## Selection by minimum direct gap within a set of crystals of space group P2_1/c

The question is which of 8 crystals of space group P2_1/c has a minimum direct gap of 3.94 eV, within 0.07 eV. The minimum direct gap is calculated one candidate at a time with HSE06 in VASP. All calculations start from structures that PBE+D3(BJ) had already relaxed. For every candidate, the mean atomic mass is known in advance. It is listed below.

\begin{tabular}{lr}
\hline
candidate & mean atomic mass (u) \\
\hline
NbCl5 & 45.0 \\
NaBH4O4 & 10.2 \\
SiS2 & 30.7 \\
P2Se3 & 59.8 \\
AsCl5 & 42.0 \\
SiSe2 & 62.0 \\
As2S3 & 49.2 \\
CuTe2Cl & 88.5 \\
\hline
\end{tabular}

The choice of candidates follows a trend seen in earlier results for crystals of space group P2_1/c. In these, a higher mean atomic mass usually comes with a smaller minimum direct gap. First, P2Se3 is calculated. The result is 2.39 eV. The result falls short of the target. So we choose AsCl5, whose mean atomic mass is lower at 42.0 u. Its result is 2.86 eV. The value is below the target. The next candidate needs a lower mean atomic mass. SiS2 has 30.7 u and gives 4.17 eV. The search ends here without a match. The results so far and the search rule place the wanted crystal at a mean atomic mass between 30.7 u and 42.0 u. None of the untried candidates has a mean atomic mass in that range. The closest result was that of SiS2, at 4.17 eV.